At what pressure does NbGa3 (I4/mmm) reach a maximum zone-centre phonon frequency without LO shift of 278.8 cm⁻¹, within 2.0 cm⁻¹? I worked it out with PBEsol calculations in the unnamed code. For this I'm restricted to runs at 0, 5, 10 and 15 GPa.

My first run was at 5 GPa, which gives 265.6 cm⁻¹. That is too low, and one run doesn't tell me which way to go, so I made a second run at 0 GPa. It gives 250.3 cm⁻¹. A linear estimate from the last two runs gives roughly 9.3 GPa, so the next run was at 10 GPa, the closest I can do, with 279.1 cm⁻¹. Since this is within the tolerance, I ended the search here.